Finding a crystal with a wanted effective hole mass among crystals of space group P3m1

The aim is to find, among 12 crystals of space group P3m1, a crystal whose effective hole mass is 0.42 mₑ within 0.03 mₑ. Each candidate is calculated in turn with PBEsol in GPAW 26.7.0. From earlier calculations, the minimum direct gap of every candidate is already known.

| candidate | minimum direct gap (eV) |
|---|---|
| MgPb5Te3Se3 | 1.043 |
| B3BiSbAs | 0.543 |
| NaAsTeSe | 0.662 |
| Zn6Cd2SeS7 | 1.266 |
| CaZn3O4 | 1.035 |
| Zn3Se2S | 1.333 |
| SrGaGeH | 0.422 |
| ZrHfSnPb3O9 | 2.930 |
| Cu5AuI6 | 0.766 |
| ZnCd7S8 | 1.091 |
| MgZnHgTe3 | 0.491 |
| MgCd2TeSe2 | 0.647 |

Among crystals of space group P3m1, a larger minimum direct gap mostly goes with a larger effective hole mass, according to earlier results. The choice of candidate follows this.

1. The first calculation, for B3BiSbAs, gives 0.20 mₑ.
2. Too low, so the search moves to a larger minimum direct gap. CaZn3O4, at 1.035 eV, gives 1.18 mₑ.
3. A straight line through the last two results puts the target at a minimum direct gap of about 0.653 eV. Of those left, MgCd2TeSe2 comes nearest (0.647 eV), and it gives 0.27 mₑ.
4. By a straight line through the last two results, the target lies at a minimum direct gap of roughly 0.711 eV. Next is NaAsTeSe (0.662 eV), with a result of 0.18 mₑ.
5. Contrary to the rule of thumb, NaAsTeSe lands further from the target. Minimum direct gap alone does not decide the outcome, and the search continues. Since the value is too low, Cu5AuI6 follows, with its larger minimum direct gap of 0.766 eV. The result is 0.42 mₑ.

This crystal meets the target within the tolerance, which ends the search.